We look for the share of Ir replaced by Co that gives Ga3Ir (P4_2/mnm) a density of states near the Fermi level of 0.364 states/eV per atom, to within 0.004 states/eV per atom, using LDA in VASP. Before these calculations, another method, PBEsol, relaxes the crystal structures. We can run the calculations only at 0, 25, 50, 75 and 100 %.

The run at 0 % gives 0.220 states/eV per atom. The value from the first run, at an end of the range, is too low. The search therefore continues on the remaining side with 50 %, and the result is 0.333 states/eV per atom.

We fit a straight line to the last two runs, which hits the target near 64 %. The run at 75 %, closest to that, gives 0.354 states/eV per atom. We continue in the same direction, to 100 %, since the last step falls short. Result: 0.364 states/eV per atom. This meets the target of 0.364 states/eV per atom, so no further runs are needed.